Let me now determine at which strain along [0001] under uniaxial stress the density of GePb2C (R3m) equals 8.19 g/cm³ to within 0.01 g/cm³. I calculate it with r2SCAN, running VASP. The runs I have available cover -0.75, 0, +0.75 and +1.5 % and nothing in between.

To start, I take 0 % and get 8.22 g/cm³. The current result is too high. I use the fact that stretching a crystal usually lowers its density, so +1.5 % is the natural next step. It gives 8.16 g/cm³. A linear estimate based on the last two runs points to about +0.75 %. At +0.75 %, the nearest available setting, the result is 8.19 g/cm³. That meets the target 8.19 g/cm³ within the tolerance, and I stop.